We look for an ionisation energy of 5.18 eV, within 0.02 eV, among 12 films with (11-20) faces that contain arsenic. Each candidate gets its own LDA calculation in GPAW 26.7.0.

Below are the candidates with their band gap, taken from earlier calculations.

```
candidate        crystal structure    film  band gap (eV)
AlInAsP(11-20)                 R3m   4.1 Å          1.751
BeSnAs2(11-20)                 R3m   7.9 Å          0.264
GaInSbAs(11-20)               P3m1   4.2 Å          1.398
Hg2AsI(11-20)                  R3m   6.7 Å          1.492
Al2SbAs(11-20)                 R3m  10.4 Å          0.468
GaAlAs2(11-20)                 R3m   8.0 Å          0.984
CaBe2As2(11-20)              P-3m1   5.7 Å          0.685
Al2BiAs(11-20)                 R3m   4.2 Å          1.517
InAs(11-20)               wurtzite   6.4 Å          0.928
AlAs(11-20)               wurtzite  18.0 Å          1.411
BeGeAs2(11-20)                 R3m   7.6 Å          0.178
AlGaSbAs(11-20)               P3m1   4.1 Å          1.574
```

For films with (11-20) faces that contain arsenic, band gap and ionisation energy mostly rise together in earlier results. A larger band gap thus points to a higher ionisation energy. This rule is limited to films with (11-20) faces that contain arsenic. We start with InAs(11-20), which gives 5.43 eV. Since the result is too high, the next choice is Al2SbAs(11-20), with a smaller band gap of 0.468 eV. The calculation gives 5.18 eV. The result matches the target within the tolerance. The search ends with this crystal after two runs.